## Which biaxial strain in the (001) plane brings BaCaTi2O6 (P4/mmm) to the wanted density

The question was at which biaxial strain in the (001) plane the density of BaCaTi2O6 (P4/mmm) reaches 5.04 g/cm³, within 0.01 g/cm³. I answered it with PBEsol calculations in VASP. Only 0, +0.5, +1 and +1.5 % are available as settings for these runs.

I started at 0 %, which gave 5.11 g/cm³.

With the current value too high, and given that stretching a crystal usually lowers its density, the sensible next step was +1 %. It produced 5.04 g/cm³. That was close enough, so the search ended after two runs.